The search covers 15 point defects in crystals that contain nitrogen, of which one with a change in volume per atom of 6.660 %, to within 0.500 %, is required. Each candidate is calculated individually with r2SCAN in VASP 6.6.1.

Earlier calculations provide the distance to the site's neighbours for every candidate, as given in the following table.

| candidate | crystal structure | defect | mean distance to neighbours (Å) |
|---|---|---|---|
| B4AsN3 | Pmm2 | 12.5% Ge | 1.995 |
| ScN | P6_3/mmc | Sb-doped, cell of 32 atoms | 2.533 |
| YSc3Al2N6 | Cm | 8.33% C | 2.321 |
| WMoN2 | P3m1 | 12.5% S | 2.498 |
| NaNO3 | R-3c | Zn-doped, cell of 40 atoms | 2.135 |
| TaWN2 | Pmm2 | Bi-doped, cell of 24 atoms | 2.460 |
| TaRuN | P4/nmm | As-doped, cell of 24 atoms | 2.774 |
| W2MoN3 | P-6m2 | Sb-doped, cell of 24 atoms | 2.599 |
| Ge3N4 | P6_3/m | Sb-doped, cell of 28 atoms | 2.043 |
| Ti2CN | I4_1/amd | 25% B | 2.171 |
| Zr2CN | R-3m | Hf-doped, cell of 28 atoms | 2.298 |
| Mo2AlN | P6_3/mmc | 25% P | 2.489 |
| Y2Sc3N5 | Immm | O-doped, cell of 30 atoms | 2.367 |
| HfTiCN | P4mm | P-doped, cell of 32 atoms | 2.374 |
| HfTi2N3 | I4/mmm | Zr-doped, cell of 30 atoms | 2.210 |

Among point defects in crystals that contain nitrogen, a larger distance to the site's neighbours has in earlier results mostly gone together with a larger change in volume per atom. The search draws on this tendency. The first candidate is As-doped TaRuN, for which the change in volume per atom comes out as 19.475 %. Since the value exceeds the target, the next candidate should have a smaller distance to the site's neighbours. The choice falls on Hf-doped Zr2CN (2.298 Å), which gives -0.350 %. On a linear estimate, the target should be met at a distance to the site's neighbours near 2.466 Å. Bi-doped TaWN2, with a distance to the site's neighbours of 2.460 Å, is the nearest of the remaining crystals and gives 4.068 %. A linear estimate from the last two results suggests a distance to the site's neighbours of roughly 2.555 Å. Among the candidates left, Sb-doped ScN (2.533 Å) is nearest, and its calculation yields 7.005 %. This identifies the crystal sought, and the search concludes after four runs.